**Finding the pressure that gives K2NaAsCl6 (Fm-3m) the wanted mean nearest-neighbour distance**

We look for the pressure that gives K2NaAsCl6 (Fm-3m) a mean nearest-neighbour distance of 2.682 Å, within 0.004 Å. Each run is a PET-MAD-S 1.6+D3(BJ) calculation in UPET. You can run the calculation at 0, 1, 2 and 4 GPa, but at no other setting.

Run 1 is at 0 GPa. We get 2.719 Å.

With 1 GPa we get 2.695 Å. We chose this setting because the last value was too high and pressure usually brings the atoms closer together.

A straight line through the last two runs reaches the target at about 1.5 GPa. The nearest available setting is 2 GPa. It gives 2.674 Å.

The closest result is 2.674 Å, from 2 GPa. It is still outside the tolerance. The target 2.682 Å lies between the results for the neighbours 1 GPa and 2 GPa. A straight line between these results crosses the target at about 1.6 GPa.